To find which of 8 sulfur-doped crystals reaches a substitution energy of 1.02 eV (within 0.20 eV), I ran r2SCAN+D3(BJ)-ATM in the unnamed plane-wave code on one candidate after another. For each candidate, the distance to the site's neighbours is known from earlier calculations and is shown below.

| candidate | crystal structure | defect | mean distance to neighbours (Å) |
|---|---|---|---|
| Sr3Al2O6 | I4/mmm | S-doped, cell of 44 atoms | 2.21 |
| AlAgO2 | Pna2_1 | S-doped, cell of 32 atoms | 2.24 |
| KNbO3 | P4mm | S-doped, cell of 40 atoms | 2.33 |
| Ta2O5 | Cmmm | S-doped, cell of 42 atoms | 2.40 |
| In3P2N | P3m1 | S-doped, cell of 24 atoms | 2.68 |
| HfB2 | P6/mmm | S-doped, cell of 54 atoms | 1.98 |
| ZrSiO4 | I4_1/a | S-doped, cell of 24 atoms | 2.16 |
| Sc5PN4 | R-3m | S-doped, cell of 40 atoms | 2.43 |

In earlier results for sulfur-doped crystals, the ones with a larger distance to the site's neighbours mostly had a lower substitution energy, which is what I used here.

I began with S-doped HfB2. Its substitution energy comes out at 5.11 eV.

With the value too high, the next candidate is S-doped KNbO3, with a larger distance to the site's neighbours (2.33 Å). It yields 4.17 eV.

This is too high, so a crystal with a larger distance to the site's neighbours is next: S-doped Sc5PN4, with 2.43 Å. It gives 1.04 eV.

So this is the crystal I was looking for.